For ZnO (P4/mmm), the aim is a strain normal to the plane of 0.181 %, within 0.020 %, and the biaxial strain in the (001) plane needed for it is sought through calculations with rVV10 in VASP. Runs could be performed at -2.4, -1.2, +1.2 and +2.4 % and at no other settings.

To begin with, a run at -2.4 % gives -0.224 %.

With the first run placed at the extreme end of the range and its result too low, the search could only move in one direction. -1.2 % was therefore tried next, giving -0.084 %.

Drawing a straight line through the last two results puts the target near +1.1 %, so the next run is at +1.2 %, the closest setting available. It gives 0.092 %.

On a straight line through the two latest results, the target falls at about +2.4 %, and the run at +2.4 %, the nearest available setting, gives 0.186 %.

That result is within the tolerance, and no further runs were needed.

For reference, the following table gathers every run described above in the sequence in which it was made.

\begin{tabular}{lr}
\hline
strain (\%) & normal strain (\%) \\
\hline
-2.4 & -0.224 \\
-1.2 & -0.084 \\
1.2 & 0.092 \\
2.4 & 0.186 \\
\hline
\end{tabular}